## CdTe (zinc blende): share of Te replaced by Se required for a given volume per atom

Task: find the share of Te replaced by Se at which CdTe (zinc blende) has a volume per atom of 29.55 Å³ (tolerance 0.30 Å³). Method: PBEsol, in VASP. Runs can be made only at 0, 25, 50, 75 and 100 %.

First run, at 25 %: 32.66 Å³.

Since the value is too high and one run cannot show the direction, the next run is at 50 %. It gives 31.15 Å³.

The last two runs, joined by a straight line, put the target near 76 %. Run at 75 %, the closest available: 29.68 Å³.

The target is 29.55 Å³, and this result is within the tolerance. Total: three runs.